### Candidate selection for a required density of states near the Fermi level among crystals that contain ruthenium

Which of 15 crystals that contain ruthenium has a density of states near the Fermi level of 0.47 states/eV per atom, within 0.03 states/eV per atom? Candidates are calculated one by one, using PBEsol in GPAW 26.7.0. The table below lists the mean nearest-neighbour distance of every candidate, as obtained in earlier calculations.

| candidate | structure | mean nearest-neighbour distance (Å) |
|---|---|---|
| Al3NiCuRu | Amm2 | 2.520 |
| ScZrNi3Ru3 | P-4m2 | 2.648 |
| CoRuWMo | Pmmm | 2.664 |
| IrRu | R-3m | 2.680 |
| NbRu3 | Cu3Au type | 2.721 |
| LiTaRu2 | Heusler | 2.620 |
| AlGaIrRu | P4mm | 2.575 |
| NbCo2Ru | P4/mmm | 2.604 |
| PtRu | WC type | 2.702 |
| RuWO4 | Cmmm | 1.956 |
| TiTaPtRu | Pmmm | 2.720 |
| IrRuSi4 | R-3m | 2.457 |
| CoRu3 | Pmm2 | 2.566 |
| NbRuB | P-62m | 2.343 |
| MnCoRu2Ge2 | P3m1 | 2.493 |

The selection draws on earlier results for crystals that contain ruthenium, in which a larger mean nearest-neighbour distance has mostly been accompanied by a higher density of states near the Fermi level.

Starting with NbCo2Ru, the density of states near the Fermi level comes out at 1.02 states/eV per atom. Since the value is too high, the search moves to a smaller mean nearest-neighbour distance and takes NbRuB (2.343 Å), which yields 0.64 states/eV per atom. Being too high, this points towards a smaller mean nearest-neighbour distance. The candidate RuWO4, with a mean nearest-neighbour distance of 1.956 Å, gives 0.46 states/eV per atom. This crystal meets the requirement, and no further candidates need checking.